The task is to pick, from 13 films with (001) faces that contain sulfur, a crystal with a maximum atomic spin moment of 4.19 μB within 0.20 μB. We calculate the maximum atomic spin moment with PBEsol in VASP, one candidate at a time. We begin from the mean nearest-neighbour distance of each candidate, known from earlier calculations and shown in the table below.

```
candidate,crystal structure,film,mean nearest-neighbour distance (Å)
MnS2(001),Pa-3,5.4 Å,2.210
CoS2(001),Pa-3,5.4 Å,2.171
Sr2EuS3(001),–,"9 Å, Sr at the surface",2.857
Mn3Ni2S5(001),–,"12 Å, Ni at the surface",2.274
V4GaS8(001),F-43m,4.8 Å,2.267
Ni3S2O(001),–,"14 Å, O at the surface",2.089
Mn3Cd2S5(001),–,"12 Å, Cd at the surface",2.458
GdYS2(001),–,"11 Å, Gd at the surface",2.696
SmS(001),rock salt,5.7 Å,2.816
EuS(001),rock salt,8.6 Å,2.823
GaMo4S8(001),F-43m,14.5 Å,2.308
Mn3Fe2S5(001),–,"12 Å, Fe at the surface",2.360
Ba2EuS3(001),–,"9 Å, Ba at the surface",2.838
```

The choice is guided by a trend seen in earlier results for films with (001) faces that contain sulfur: a larger mean nearest-neighbour distance mostly comes with a larger maximum atomic spin moment. For CoS2(001), the first candidate, the result is 0.80 μB. Being below the target, this points to a larger mean nearest-neighbour distance, so we try Mn3Cd2S5(001) at 2.458 Å. It yields 3.89 μB. Since the result is too low, we move to GdYS2(001), whose mean nearest-neighbour distance of 2.696 Å is larger. Its result is 6.70 μB. A search of this kind can end without a result, and this one did. The rule that steered the search, together with the values already obtained, places the wanted mean nearest-neighbour distance between 2.458 Å and 2.696 Å. None of the remaining candidates lies in that interval, and the closest result, 3.89 μB, belonged to Mn3Cd2S5(001).